This entry documents a search for the biaxial strain in the (0001) plane at which In4As3P (R3m) attains a volume per atom of 29.051 Å³ (tolerance 0.070 Å³), using GFN1-xTB in tblite 0.8.0. The search is restricted to the computed settings, namely 0, +1.5, +3 and +4.5 %.

The first run, at 0 %, gives 27.665 Å³.

As stretching a crystal usually gives it more volume, and the value obtained so far was too low, the search continued with +1.5 %. The result was 28.095 Å³.

On a straight line through the last two results, the target lies at approximately +4.8 %. At +4.5 %, the closest available setting, the value is 29.009 Å³.

The search therefore ends, having required three runs in total.